### Biaxial strain in the (0001) plane and the mean nearest-neighbour distance of MgSiO3 (R-3)

This section determines the biaxial strain in the (0001) plane at which the mean nearest-neighbour distance of MgSiO3 (R-3) reaches 1.8004 Å, within 0.0030 Å, using PET-OMat-S calculations in UPET 0.3.1. Calculations are available only at the settings -3, -1.5, 0, +1.5 and +3 %.

The first run, at 0 %, gives 1.8304 Å. Physical reasoning fixes the next step. The present value is too high, and stretching a crystal usually moves its atoms apart, so the search continues with -1.5 %, giving 1.8149 Å. A straight line through the last two runs reaches the target at about -2.9 %. The nearest available setting is -3 %, which gives 1.8004 Å. This value lies within the tolerance of the target, so the search stops here.